### Dependence of the longitudinal speed of sound of AlNi3 (Cu3Au type) on share of Ni replaced by Pt

The aim is to find the share of Ni replaced by Pt at which the longitudinal speed of sound of AlNi3 (Cu3Au type) reaches 4.742 km/s, within 0.080 km/s. This is determined by calculations with r2SCAN in the unnamed plane-wave code. Calculations can be carried out only at the following settings: 0, 16.7, 50, 83.3 and 100 %.

The search begins at 0 %, where the result is 6.636 km/s. At the limit of the range the value obtained was higher than required. The search therefore moves inward to 50 %, for which the calculation gives 5.289 km/s. Drawing a straight line through the two latest results gives about 70 % for the target. The run is made at 83.3 %, the nearest available setting, and yields 4.901 km/s. A linear estimate from the last two runs places the target near 97 %. The closest available setting is 100 %, which gives 4.706 km/s. As this is within the tolerance of the target value, no further runs were made. The search required four runs.